At which biaxial strain in the (0001) plane does MgZn2O3 (P3m1) have an in-plane stress of -5.82 GPa? A deviation of up to 0.50 GPa is accepted. The search uses PET-MAD-S 1.6 calculations run in UPET 0.3.1. No runs can be made at settings other than -2.4, -1.2, +1.2 and +2.4 %.

At -1.2 %, the first run gives -2.73 GPa.

The current value is too high. It is known that more stretching needs more tensile stress. The next setting is chosen on that basis. The run uses -2.4 %. It gives -5.69 GPa. The condition is fulfilled. No further runs are needed.